I sought the biaxial strain in the (001) plane at which the electronic permittivity of Rb2BrCl (P4/mmm) comes to 2.638 with a tolerance of 0.005, running PBE calculations in Quantum ESPRESSO 7.5 at several settings. Calculations are available only at the following settings: -1.5, 0, +1.5 and +3 %.

I started the search at 0 %, where the value comes out as 2.704.

This is too high. Since one run does not tell me in which direction to move, I made a second run at +3 %, which gives 2.635.

The result falls within the tolerance, and two runs were enough to reach it.